Our question is simple to state: what isotropic strain brings the volume per atom of MgS (rock salt) to 15.88 Å³, to within 0.10 Å³? Calculations with LDA in the unnamed plane-wave code will tell us. Runs are available at -2.5, -2, -1.5, -1, -0.5, 0, +0.5, +1.5, +2.5 and +3 % and at no other settings.

A first calculation at −1 % yields 16.37 Å³. The value so far is too high. We know that a stretched lattice has more volume per atom, so the next setting to try is −2.5 %. It gives 15.63 Å³. A linear estimate from the last two runs points to about −1.99 %. The nearest setting available is −2 %, and there the result is 15.88 Å³. That is within the tolerance, and no further runs are needed.